Co3NiGe4 (R3), in-plane stress. Want 4.630 GPa, within 0.500 GPa. Will scan biaxial strain in the (0001) plane. PET-OMAD-S calculations in UPET. We can compute at -1.6, -0.8, +0.8 and +1.6 % and at no other settings.

First calculation at −1.6 % gives −5.025 GPa.

The result is too low. From physics, more stretching needs more tensile stress. So the search goes to +0.8 %. It gives 2.300 GPa.

A line through the last two points hits the target near +1.56 %. Closest option is +1.6 %. Got 4.428 GPa.

The result is within the tolerance. The search is finished after three runs.